### Tuning the mean nearest-neighbour distance of Si5Sn3 (R3m) by biaxial strain in the (0001) plane

At what biaxial strain in the (0001) plane does Si5Sn3 (R3m) have a mean nearest-neighbour distance of 2.455 Å, to within 0.001 Å? I find out with calculations in tblite, using GFN1-xTB. Only the settings 0, +0.8, +1.6 and +2.4 % are open to calculation.

Beginning with +0.8 %, I get 2.461 Å.

The value so far is too high. Since stretching a crystal usually moves its atoms apart, I move to 0 %, which gives 2.455 Å. This meets the target of 2.455 Å within the tolerance, so no further run is needed.